### Search over biaxial strain in the (110) plane for the in-plane stress of AlSb (zinc blende)

Which biaxial strain in the (110) plane brings the in-plane stress of AlSb (zinc blende) to -0.8 GPa, within 0.2 GPa? PBEsol calculations in CP2K are made at several settings to find out. The available settings are limited to -1.5, -0.75, +0.75 and +1.5 %.

The first run, at +0.75 %, gives 0.8 GPa. It is known that more stretching needs more tensile stress. The value so far being too high, -0.75 % was chosen next and gave -0.8 GPa. This is within the tolerance. The search ends after two runs.